Locating the biaxial strain in the (001) plane at which PdPtTe4 (C2/m) attains a given in-plane stress

Using VASP with PBEsol, we determine the biaxial strain in the (001) plane at which the in-plane stress of PdPtTe4 (C2/m) comes to 1.41 GPa, allowing a tolerance of 0.20 GPa. Runs are limited to -1.6, -0.8, +0.8 and +1.6 %, and no intermediate settings are available.

At -0.8 %, the starting point, the result is -0.84 GPa.

So far the value is too low. It is known that more stretching needs more tensile stress. The search therefore moves to +1.6 %, which gives 1.46 GPa.

This agrees with the target of 1.41 GPa within the tolerance, and the search ends after two runs.